### Selecting from films that contain gallium by electron affinity

Among 10 films that contain gallium, we look for one with an electron affinity of 4.029 eV, within 0.040 eV. The electron affinity is calculated with PBE using GPAW, for one candidate after another. Each candidate's band gap has been calculated before, and the values are summarised below.

| candidate | crystal structure | film | band gap (eV) |
|---|---|---|---|
| AlGa4As5(010) | Cm | 6.1 Å | 0.36 |
| GaCuSe2(110) | I-42d | 12.0 Å | 0.79 |
| AlGaSbAs(11-20) | R3m | 6.3 Å | 0.15 |
| LiGaS2(110) | I-42d | 8.0 Å | 2.75 |
| Al3Ga2SbAs4(11-20) | R3m | 4.1 Å | 1.69 |
| GaP(11-20) | wurtzite | 5.8 Å | 1.19 |
| Ga3In2As5(100) | Imm2 | 4.2 Å | 1.51 |
| Ga6AsP5(100) | C2 | 11.8 Å | 1.15 |
| GaAlAs2(100) | C2 | 14.2 Å | 0.89 |
| Al2GaP3(100) | I-4m2 | 5.8 Å | 0.52 |

The choice is guided by earlier results for films that contain gallium. In these, a larger band gap mostly comes with a smaller electron affinity. We begin with Al2GaP3(100). Its electron affinity comes out as 5.065 eV. Too high. Al3Ga2SbAs4(11-20), with a larger band gap of 1.69 eV, comes next. It yields 3.681 eV. A straight line through the last two results puts the target at a band gap of about 1.40 eV. Of the remaining candidates, Ga3In2As5(100) comes nearest, with 1.51 eV, and gives 3.670 eV. The rule of thumb does not hold for Ga3In2As5(100), whose result lies further from the target. Clearly more than the band gap counts here, and we continue. As the value falls short of the target, a crystal with a smaller band gap is chosen next. This is GaAlAs2(100), at 0.89 eV, and the result is 4.233 eV. A linear estimate from the two most recent results suggests a band gap of roughly 1.11 eV. The closest candidate left is Ga6AsP5(100), at 1.15 eV, which yields 4.048 eV. This matches the target within the tolerance, so this crystal is the one we were looking for.